Finding the pressure that gives BaO (rock salt) a chosen band gap

We seek the pressure at which BaO (rock salt) has a band gap of 3.043 eV, to within 0.010 eV, and we use HSE06@PBE in GPAW 26.7.0 to find it. The geometries rest on PBEsol, with which we relax each crystal before the calculations reported here. The setting must come from the list 0, 1.5, 3 and 6 GPa, as these are the only values at which a run is possible.

At 0 GPa, the starting point, the calculation yields 3.333 eV. With the first run at the outermost setting and its value too high, all remaining settings lie on a single side. The calculation therefore continues with 1.5 GPa, which yields 3.261 eV.

A straight line through the two latest runs meets the target near 6.0 GPa. The closest setting on offer is 6 GPa. It returns 3.050 eV. With this value inside the tolerance, the search stops. It takes three runs in all.